Take ThRh2 (P6_3/mmc). We change its pressure until the change in volume per atom is −1.88 %, within 0.10 %. The calculations are r2SCAN+SOC, done in the unnamed plane-wave code. Nothing between the listed points is computed. The available settings are 1.5, 3, 4.5 and 6 GPa.

The first run is at 6 GPa. It gives −3.47 %.
At the extreme setting used first, the computed value is too low. The remaining settings lie on a single side, and 4.5 GPa is taken next. It gives −2.67 %.
The last two runs define a straight line. That line reaches the target around 3.0 GPa. So we go to 3 GPa, which gives −1.82 %.
The target of −1.88 % is met. The setting is 3 GPa, with −1.82 %.